Finding the thickness of a film with (100) faces that gives Si3GeC2 (Imm2) its target surface energy

We want the thickness of a film with (100) faces at which the surface energy of Si3GeC2 (Imm2) comes to 1.78 J/m², give or take 0.01 J/m². Calculations with PET-OMAD-S in UPET 0.3.1 should tell us. The settings available for runs are 4.7, 6.2, 7.8 and 9.4 Å, and only those.

The first run, at 6.2 Å, gives 1.67 J/m².

Since the result is too low and a single run gives no direction, we add a run at 4.7 Å, which gives 1.78 J/m². Close enough to the target of 1.78 J/m², so we are done after two runs.